### Finding a crystal with a given electronic permittivity among crystals that contain oxygen

Which of 14 crystals that contain oxygen has an electronic permittivity of 3.77, within 0.08? The electronic permittivity is calculated for one candidate at a time with PBEsol in VASP 6.6.1. The following table gives the band gap of the candidates, taken from earlier calculations.

```
candidate	structure	band gap (eV)
TaAlO4	Cmmm	1.81
Mg4SO3	Pm-3m	3.71
LiScO2	Pnma	4.24
BaBiClO2	Cmcm	3.22
BaLa2ZrO6	P2_1/c	2.34
CaTiO3	R3m	2.29
ZnH2SO5	P-1	4.43
ZrHf2SnO8	P1	3.38
Lu2ScAlO6	C2/m	3.81
SrCaO2	R-3m	3.24
HfSiGeSnO8	Pm	1.97
KAlSiO4	P31c	4.52
SiGe2SnO8	P2/m	1.72
Sr2ZrHfO6	P4/mbm	3.85
```

To decide which candidate to try, we use what is known about crystals that contain oxygen. Earlier results show that those with a larger band gap mostly have a lower electronic permittivity. The first candidate is Lu2ScAlO6. Its electronic permittivity comes out as 4.54. To lower the result, we choose a larger band gap. The candidate KAlSiO4 (4.52 eV) gives 2.48. Linear estimate from the last two results: band gap about 4.08 eV. The nearest remaining candidate, LiScO2 at 4.24 eV, gives 3.76. This crystal meets the target of 3.77 within the tolerance. The search ends here, after three runs.